Search among crystals of the CsCl type for a given lattice parameter a

Among 12 crystals of the CsCl type, which one reaches a lattice parameter a of 2.7493 Å within 0.0400 Å? r2SCAN+rVV10 calculations in VASP test one candidate at a time.

The mean atomic mass of each candidate is already known:

| candidate | mean atomic mass (u) |
|---|---|
| CuI | 95.2 |
| TlBr | 142.1 |
| PbSe | 143.1 |
| AlO | 21.5 |
| CaSe | 59.5 |
| CdTe | 120.0 |
| HfN | 96.2 |
| LiF | 13.0 |
| PbS | 119.6 |
| TlCl | 119.9 |
| LaN | 76.5 |
| LaAg | 123.4 |

For crystals of the CsCl type, earlier results link a higher mean atomic mass to a larger lattice parameter a in most cases. The choice of the next candidate follows this trend.

The search starts with HfN, which gives 2.7897 Å. This is too high, so the next candidate has a lower mean atomic mass: CuI, at 95.2 u. It gives 3.6264 Å. For CuI, the result moved the wrong way. The mean atomic mass is therefore not the only guide. To lower the result, a crystal with a lower mean atomic mass is taken: LiF (13.0 u). Its result is 2.4932 Å. A linear estimate from the last two results points to a mean atomic mass of about 31.6 u. The closest remaining candidate is AlO, at 21.5 u, which gives 2.7319 Å. This is the crystal that was looked for, and the search stops here.